Calculations with PET-OMat-S in UPET 0.3.1 were used to determine the biaxial strain in the (0001) plane at which the density of ZrHf2Ti2N5 (R3m) reaches 9.134 g/cm³, within 0.020 g/cm³. No settings other than -1.5, -0.75, 0, +0.75 and +1.5 % were considered in the calculations.

The value obtained in the first run, at -0.75 %, is 9.386 g/cm³. The next run used +0.75 %, which gave 9.224 g/cm³. This setting was chosen on the side indicated by physics, since stretching a crystal usually lowers its density and the preceding value was too high. A linear estimate through the last two results gives about +1.58 %. The closest available setting, +1.5 %, is used next and yields 9.144 g/cm³. This value lies within the tolerance, so the search was concluded after three runs.